Problem: find the strain along [100] under uniaxial stress at which the band gap of Ge2Sn2Se3S (Pm) reaches 0.667 eV within 0.006 eV. The band gap is calculated with rev-vdW-DF2 in Quantum ESPRESSO 7.5. The set of permitted settings is restricted to -2.4, -1.2, 0 and +1.2 %.

A first calculation at 0 % returns 0.610 eV.

Since the result lies below the target and one run fixes no direction, a further run is made at +1.2 %. It yields 0.664 eV.

The deviation from 0.667 eV is within the tolerance. The search is complete after two runs.